Selection of a crystal by formation energy from crystals that contain lead

Calculations with PBEsol in VASP were made for one candidate after another, to find among 15 crystals that contain lead one with a formation energy of -2.452 eV/atom within 0.100 eV/atom. The known values of mean atomic mass for the candidates were:

```
candidate,mean atomic mass (u)
Pb2TeSe (C2/m),155.24
Rb2PbO2 (P2_12_12_1),82.03
GePbTeS (R3m),109.87
Zr3Cu3AuPb2 (P-62m),119.52
Si3Ge2Sn2Pb (Fmm2),84.27
Ti2GePbO6 (P4mm),47.16
Zr2TiPb3O9 (Amm2),66.39
RuPbO3 (I4/mcm),71.25
HfNb2Pb3O9 (Cmmm),75.33
SnPbS4 (I-4),75.69
Sr2HfPbO6 (Fm-3m),65.69
Sr2HfPbO6 (I4/m),65.69
Cd3PbS4 (R3m),84.08
Sn2Pb4TeSeS4 (C2),116.75
TiPbBi2O6 (R3),76.90
```

Among crystals that contain lead, a higher mean atomic mass had mostly gone with a higher formation energy in earlier results, and the candidates were chosen accordingly.

TiPbBi2O6 was calculated first and gave -1.770 eV/atom. A result that high called for a lower mean atomic mass. The next candidate, Sr2HfPbO6 (Fm-3m), with a mean atomic mass of 65.69 u, gave -2.596 eV/atom. A straight line through the last two results put the target at a mean atomic mass of about 67.64 u. Of the remaining candidates, Zr2TiPb3O9 (66.39 u) came nearest and gave -2.506 eV/atom. This was the crystal that had been looked for, and the search ended.